### How the biaxial strain in the (100) plane controls the band gap of SiGeAs2O (Cc)

We want to know the biaxial strain in the (100) plane for which the band gap of SiGeAs2O (Cc) comes to 0.66 eV within 0.01 eV. Calculations with LDA, carried out in CP2K 2026.2, will tell us. The structures entering these calculations come from an earlier relaxation with PBEsol. Only -3.6, -2.4, -1.2 and 0 % are available as settings for the runs, and any answer must be chosen from among them.

A first run at 0 % gives a value of 0.72 eV. Since the first run already sat at an end of the range and came out too high, the search can only move the other way. −1.2 % gives 0.66 eV. This meets the target of 0.66 eV within the tolerance, and the search is complete.